### Selection of a crystal from crystals that contain antimony by its minimum direct gap

Among 10 crystals that contain antimony, a crystal with a minimum direct gap of 4.0 eV, within 0.1 eV, is sought. Calculations with r2SCAN in VASP are carried out for one candidate after another. Prior to these calculations, all structures were relaxed with PBE. For all candidates, the mean atomic mass is known beforehand. The values are listed below.

\begin{tabular}{lrr}
\hline
candidate & structure & mean atomic mass (u) \\
\hline
Sb2AsPO8 & C2 & 39.78 \\
RbBa4Sb3O & I4/mcm & 112.90 \\
AlGa2SbP2 & Cm & 58.36 \\
Ga3InSbP3 & Pmm2 & 67.33 \\
Na3Li3Sb2 & P3m1 & 41.66 \\
CsSbH2O4 & P2\_1 & 40.09 \\
AlGa2In2Sb5 & Imm2 & 100.49 \\
AlGa3SbAs3 & Cm & 72.83 \\
AgSbS2 & C2/c & 73.44 \\
TaNbSb2O10 & Pm & 48.38 \\
\hline
\end{tabular}

Earlier results for crystals that contain antimony show that those with a higher mean atomic mass mostly have a smaller minimum direct gap. This was used to guide the choice of candidates.

1. The first candidate is AgSbS2, and its minimum direct gap comes out as 1.7 eV.
2. The last value lies below the target. Moving to a lower mean atomic mass, Sb2AsPO8 (39.78 u) is calculated, and 4.0 eV is obtained.

The target of 4.0 eV is matched within the tolerance by this crystal, and the search was closed after two runs.